**Finding a prescribed shear modulus within crystals of space group P4mm that contain nitrogen**

We look among 8 crystals of space group P4mm that contain nitrogen for one with a shear modulus of 91 GPa, within 3 GPa. The candidates are calculated one after the other with SevenNet-0, using SevenNet.

The following table shows the formation energy of the candidates, as found in earlier calculations.

```
candidate,formation energy (eV/atom)
HfTi3CN3,-1.6059
HfTi2MoN4,-1.3666
Sc2Al3GaN6,-1.2139
Nb2Cr2CN,-0.5810
ZrHfTi2N4,-1.7650
HfVW2N2,-0.6990
HfW2MoN2,-0.5804
HfV3CN3,-1.0421
```

Since earlier results for crystals of space group P4mm that contain nitrogen show the shear modulus mostly to be lower when the formation energy is higher, the candidates are chosen with this in mind.

The first candidate is Sc2Al3GaN6, whose shear modulus comes out as 144 GPa. Since the value exceeds the target, the next candidate should have a higher formation energy. This is HfW2MoN2, at -0.5804 eV/atom, which yields 82 GPa. From the last two results, a straight line suggests a formation energy of about -0.6724 eV/atom. The remaining candidate closest to this is HfVW2N2 (-0.6990 eV/atom), giving 93 GPa. The result fits the target, so this is the crystal in question. In all, three runs were made.